The question is at which biaxial strain in the (11-20) plane the Fermi velocity of Os (hcp) equals 7.58 ×10⁵ m/s, to within 0.02 ×10⁵ m/s. It is answered by PBE calculations carried out in VASP. Runs are available only at the following settings: 0, +1, +2 and +3 %.

The first run is made at 0 % and gives 7.71 ×10⁵ m/s. First run: boundary setting, value too high. Consequently only one direction is open. The next run, with +2 %, returns 7.42 ×10⁵ m/s. From a linear estimate the target lies at about +0.9 %. At +1 %, the nearest available setting, the value is 7.58 ×10⁵ m/s. The result agrees with the target of 7.58 ×10⁵ m/s within the tolerance. The search is complete after three runs.